The task is to find, among 10 crystals of space group P2/m, a crystal with a density of 11.460 g/cm³, within 0.300 g/cm³. Candidates are calculated one after another with MACE-MPA-0 in MACE. The table below lists the candidates together with their mean atomic mass, which is already known.

```
candidate	mean atomic mass (u)
CuAuPd	122.3
Co2Cu	60.5
WMo7	106.9
Ti6TaWC8	46.8
NaLiNi2O4	26.4
Fe3Co2Ni	57.3
Zr5TiV2C4N4	44.4
MgSnPb2Te4	133.5
CoCu	61.2
NaFe2S4	37.6
```

In earlier results for crystals of space group P2/m, the mean atomic mass and the density mostly rise together: a higher mean atomic mass goes with a higher density. This is used to select the next candidate.

The first candidate is NaLiNi2O4, and its density comes out as 4.737 g/cm³.

Too low. We move to a higher mean atomic mass and take CuAuPd, whose mean atomic mass is 122.3 u. The result is 13.218 g/cm³.

A straight line through the last two results puts the target at a mean atomic mass of about 102.4 u. Of the remaining candidates, WMo7 comes nearest (106.9 u), and it gives 11.305 g/cm³.

This agrees with the target of 11.460 g/cm³ within the tolerance, which identifies the crystal sought after three runs.